For FeCo3 (P4/mmm), the question is which biaxial strain in the (001) plane gives a maximum atomic spin moment of 2.38 μB, with a tolerance of 0.01 μB. The runs use PBEsol in VASP 6.6.1. Calculations are available only at -1, 0, +1 and +2 %.

A first run at 0 % yields 2.40 μB. As the value exceeds the target and the direction is not yet known, the next run is at +2 %. It gives 2.47 μB. The last two runs, joined by a straight line, point to about −0.6 %. The nearest setting on offer is −1 %. It gives 2.38 μB. Since the value is now within the tolerance, no further runs are needed. The search took three runs in all.